# Selecting among crystals that contain tantalum by volume per atom

For 10 crystals that contain tantalum, the volume per atom is calculated with r2SCAN in VASP, candidate by candidate, until one reaches 16.7 Å³ within 0.2 Å³.

For all candidates, the mean atomic mass is known beforehand:

| candidate | mean atomic mass (u) |
|---|---|
| TaNbW2S2O6 (Cm) | 66.80 |
| Ta3Nb3C5N (Pm) | 74.64 |
| TaVSi2AsP (P4mm) | 65.66 |
| Ta2Nb3VN6 (P3m1) | 64.63 |
| TaIr2MoSi2 (Pmn2_1) | 119.58 |
| TaRu (P4/mmm) | 141.01 |
| Ta2MoN3 (R32) | 83.31 |
| Ta9Co2S6 (P-62m) | 114.05 |
| TaO2 (P4_2/mnm) | 70.98 |
| Ta3Cu (Cu3Au type) | 151.60 |

Earlier results for crystals that contain tantalum show that those with a higher mean atomic mass mostly have a larger volume per atom. The search uses this to choose the next candidate. The search starts with Ta2Nb3VN6, which gives 10.5 Å³. Too low. The next candidate, TaRu, has a higher mean atomic mass of 141.01 u and gives 15.8 Å³. The result lies below the target. Next is Ta3Cu, whose mean atomic mass of 151.60 u is higher, and the calculation gives 16.6 Å³. This crystal meets the target of 16.7 Å³, found after three runs.